Selection of crystals of space group R-3m that contain nitrogen by formation energy

Which of 12 crystals of space group R-3m that contain nitrogen has a formation energy of -1.55 eV/atom, within 0.07 eV/atom? The formation energy is calculated for one candidate at a time with SevenNet-l3i5+D3(BJ) in SevenNet 0.13.0. Earlier calculations provide these values of the mean nearest-neighbour distance:

| candidate | mean nearest-neighbour distance (Å) |
|---|---|
| Sc4GaN5 | 2.208 |
| LiN3 | 1.444 |
| KN3 | 1.607 |
| HfSi5N8 | 1.834 |
| Y3AlN4 | 2.328 |
| YSc4N5 | 2.267 |
| Ge5SnN8 | 1.955 |
| NaN3 | 1.513 |
| RbN3 | 1.639 |
| ZrSi5N8 | 1.837 |
| Si5PbN8 | 1.850 |
| Sc4AlN5 | 2.182 |

Among crystals of space group R-3m that contain nitrogen, those with a larger mean nearest-neighbour distance mostly have a lower formation energy. The search uses this as a guide. First candidate: NaN3, with a formation energy of -0.23 eV/atom. Too high. Ge5SnN8 is chosen next for its larger mean nearest-neighbour distance of 1.955 Å. The result is -0.06 eV/atom. The result for Ge5SnN8 moved away from the target, against the rule of thumb. The mean nearest-neighbour distance is not all that counts. With the result too high, Y3AlN4 is selected for its larger mean nearest-neighbour distance (2.328 Å). Its calculated value is -1.59 eV/atom. This crystal is the one sought. The search ends.